Aim of this series: the pressure giving YNbCoAu (Amm2) a lattice parameter b of 3.3335 Å within 0.0070 Å, found from runs with r2SCAN in VASP. Runs were possible only at 0, 3, 6 and 12 GPa.

The series began at 0 GPa, with a result of 3.3737 Å. Since the value was too high and pressure usually shortens the lattice parameters, the setting was moved to 3 GPa. That run gave 3.3327 Å. The result lay within the tolerance, so the search stopped there.